We look for the thickness of a film with (110) faces that brings the mean nearest-neighbour distance of Y4HfN5 (I4/m) to 2.288 Å within 0.004 Å, using PBEsol in the unnamed code. The set of possible settings consists of 5.3, 10.7, 16 and 21.3 Å and nothing in between.

A first run at 5.3 Å returns 2.211 Å. The first run uses the extreme setting and gives a value that is too low. Only settings on one side remain, so the search moves to 16 Å, which gives 2.274 Å. We continue in the same direction to 21.3 Å and get 2.287 Å. That is close enough to the target 2.288 Å, and the search ends. It takes three runs in total.

Here are all the runs from the steps above, listed in the order in which they run.

```
thickness (Å)  mean nearest-neighbour distance (Å)
5.3                                          2.211
16                                           2.274
21.3                                         2.287
```